### Pressure and the density of ZrHfO4 (Pc)

At which pressure does the density of ZrHfO4 (Pc) reach 7.75 g/cm³, within 0.01 g/cm³? PBE calculations in the unnamed plane-wave code answer this. The entries for this crystal cover 0, 1.5, 3 and 4.5 GPa and no other settings.

At 3 GPa, the starting point, the result is 7.87 g/cm³.

The last result is too high. As pressure raises the density, the next candidate is 1.5 GPa, whose run gives 7.81 g/cm³.

A linear estimate through the last two points gives about 0.0 GPa, so the next run is at 0 GPa. It yields 7.75 g/cm³.

This value is close enough to 7.75 g/cm³, so no further runs are needed. Total: three runs.